Ta2NbWMo2 (Cmm2): solving for the biaxial strain in the (100) plane at a wanted in-plane stress

Target: in-plane stress of Ta2NbWMo2 (Cmm2) equal to 1.2 GPa within 0.2 GPa, varying biaxial strain in the (100) plane. Method SevenNet-l3i5, code SevenNet 0.13.0. There are no runs outside -1, -0.5, +0.5 and +1 %, so intermediate settings cannot be checked.

A first run at +1 % yields 2.4 GPa. Current result: too high. More stretching needs more tensile stress, so the correction points one way, and +0.5 % is the next run. It gives 1.2 GPa. That is close enough to 1.2 GPa to be within the tolerance, so no further runs are needed.